Crystals of two elements and the search for a wanted density

This section searches 13 crystals of two elements for a density of 2.833 g/cm³, with a tolerance of 0.300 g/cm³. We compute the density of one candidate after another with PBE in the unnamed plane-wave code. Each candidate comes with a known mean atomic mass, listed here.

```
candidate           mean atomic mass (u)
PtF3 (Cu3Au type)                  63.02
Mo3Sb (P6_3/mmc)                  102.40
LiRe3 (P6_3/mmc)                  141.39
InAs (Fd-3m)                       94.87
NaBe (CsCl type)                   16.00
Cu2Ru (P6/mmm)                     76.05
SiGe4 (P-6m2)                      63.72
Ca3As (P6/mmm)                     48.79
ZnNi (P4/mmm)                      62.04
PdTe (zinc blende)                117.01
GaCd (rock salt)                   91.07
Zr2B (P6/mmm)                      64.42
Mg3Se (Immm)                       37.97
```

Within crystals of two elements, a crystal with a higher mean atomic mass mostly also has a higher density, according to earlier results. The choice of the next candidate rests on this. The search starts with Zr2B. Its density is 6.270 g/cm³. We are above the target and move to Mg3Se, whose mean atomic mass of 37.97 u is lower. This gives 2.411 g/cm³. The last two results, joined by a straight line, point to a mean atomic mass of about 40.86 u. Of the candidates left, Ca3As (48.79 u) comes closest, and its calculation returns 2.751 g/cm³. This crystal matches the target 2.833 g/cm³ and ends the search after three runs.